Selecting from crystals of space group Cm that contain sulfur by effective hole mass

The task is to find a crystal with an effective hole mass of 0.47 mₑ, within 0.01 mₑ, among 10 crystals of space group Cm that contain sulfur. The effective hole mass of each candidate is computed separately with PBEsol in SIESTA. For each candidate, the band gap from earlier calculations is:

\begin{tabular}{lr}
\hline
candidate & band gap (eV) \\
\hline
Mg3ZnCd2Se3S3 & 1.724 \\
Mg6Te3SeS2 & 2.059 \\
Mg6Te4SeS & 0.412 \\
Ge2Bi2S5 & 0.426 \\
Zn2Cd2HgSe4S & 0.464 \\
ZnPbS2 & 0.907 \\
Zn2Cd2HgSe3S2 & 0.562 \\
Zn2Cd2HgSeS4 & 0.928 \\
Mg3Zn2CdSe3S3 & 1.734 \\
Ge3Te2S & 0.450 \\
\hline
\end{tabular}

Among crystals of space group Cm that contain sulfur, a larger band gap mostly goes with a larger effective hole mass, according to earlier results. The search uses this rule.

Start with Mg6Te3SeS2. The result is 0.83 mₑ.

The value exceeds the target, so the choice moves to a smaller band gap. Zn2Cd2HgSeS4 (0.928 eV) gives 0.24 mₑ.

This is too low, so a crystal with a larger band gap is tried next: Mg3ZnCd2Se3S3, whose band gap is 1.724 eV. It gives 0.41 mₑ.

The result is below target, so a larger band gap is called for. Mg3Zn2CdSe3S3 has 1.734 eV and comes out at 0.43 mₑ.

After four runs, the interval for band gap has narrowed to 1.734 eV to 2.059 eV. This follows from the results and from the rule used to choose each candidate. Since no untried candidate lies in the interval, no further run is made. The closest value found was 0.43 mₑ, obtained for Mg3Zn2CdSe3S3.